Which of 11 crystals that contain iron has a shear modulus of 24.1 GPa, within 2.0 GPa? The shear modulus is calculated with PET-OMat-S in UPET 0.3.1, one candidate at a time. The volume per atom of each candidate is known from earlier calculations:

```
candidate,structure,volume per atom (Å³)
Fe4Ni3Pt,P4/mmm,11.92
Sc2FeSbO6,Cm,16.60
TaFeO4,Cmcm,13.47
FePd3,Cu3Au type,14.69
Fe2Co3Ni3,P-4m2,10.99
AlFeNiIr,Pmmm,12.77
Fe3CoSe2S2,Pm,13.48
ScFe5Sn2C2,I4/mmm,12.54
Fe3Co3Ni2,P2/m,11.16
MnFeCo9Pt,P3m1,11.55
Mg3Fe3As4,P-43m,18.52
```

For crystals that contain iron, earlier results show that the shear modulus is mostly lower where the volume per atom is larger. This helps in choosing which candidate to try. MnFeCo9Pt is calculated first. The result is 78.5 GPa. The value lies above the target, so the next candidate needs a larger volume per atom. Sc2FeSbO6, with 16.60 Å³, gives 24.8 GPa. That settles it: this is the crystal that was looked for.